We search 13 crystals that contain tellurium for one with a formation energy of −0.311 eV/atom to within 0.040 eV/atom, running PBEsol calculations in VASP 6.6.1 one candidate at a time.

The candidates and their mean atomic mass, which is known in advance, are as follows.

```
candidate             mean atomic mass (u)
W2Te3O3 (Cmmm)                        99.8
Rb2Te (antifluorite)                  99.5
Pb4Te2SeS (Pmmm)                     149.4
Cd5Te2Se3 (R3m)                      105.4
MgZn2CdTe4 (Pm)                       97.2
Mg4TeSe2S (Pmm2)                      51.9
ZnAg2SnTe4 (Ama2)                    113.8
Sc2GeTe2Se2 (C2)                      82.2
Hg2TeSe (R-3m)                       151.9
GaIn2Te2Se (Immm)                    105.6
CsGaTeO (Pmm2)                        86.6
Pd4TeSe7 (R3)                         92.2
Nb3Ag2TeS6 (Amm2)                     67.9
```

Among crystals that contain tellurium, a higher mean atomic mass has mostly gone with a higher formation energy in earlier results, which helps us decide what to try.

The first candidate is Cd5Te2Se3, with a formation energy of −0.471 eV/atom. Too low. We move to GaIn2Te2Se, whose mean atomic mass is higher at 105.6 u, and get −0.302 eV/atom. With this result within the tolerance, we have found our crystal after two runs in total.